**Screening crystals of three elements for a chosen effective hole mass**

Goal: find, among 11 crystals of three elements, one with an effective hole mass of 0.7 mₑ (±0.1 mₑ). Each candidate is calculated in turn with HISS in the unnamed code. All structures had been relaxed with HSE06 before these runs. Previous calculations provide the band gap for each candidate, listed below.

```
candidate         structure  band gap (eV)
MgTiO3                  R3c          5.974
Mg2V2O7                C2/m          4.839
LuAlO3     cubic perovskite          5.496
Ba3MoO6                C2/m          3.983
SrCa4O5                C2/m          6.014
Ba2HfSe4             I4/mmm          1.474
MgWO4                  P2/c          5.725
Sr2MgSb2             Cmc2_1          1.624
MgHgTe2               I-42d          1.897
MnWO4                  P2/c          3.794
AgGaS2                 P3m1          2.208
```

Going by past results for crystals of three elements, those with a larger band gap mostly show a larger effective hole mass, and the candidate is chosen accordingly. Starting with SrCa4O5: 0.9 mₑ. Above the target. A smaller band gap is tried with LuAlO3 (5.496 eV), which gives 0.7 mₑ. So this one matches 0.7 mₑ, and the search ends here.